### Finding the pressure that gives Rh (hcp) a chosen change in volume per atom

For Rh (hcp), what pressure gives a change in volume per atom of -1.0 % within 0.1 %? Calculations with PBEsol, done in CP2K 2026.2, will tell us. Only a fixed set of settings is available for the runs, namely 1.5, 3, 4.5 and 6 GPa.

At 6 GPa, the starting point, the calculation yields -1.9 %.

With the starting setting at one extreme and its result too low, the remaining options all lay in one direction. Following that direction, 3 GPa was run next and gave -1.0 %.

This meets the target within the tolerance, and the search stops here. All together, two runs were made.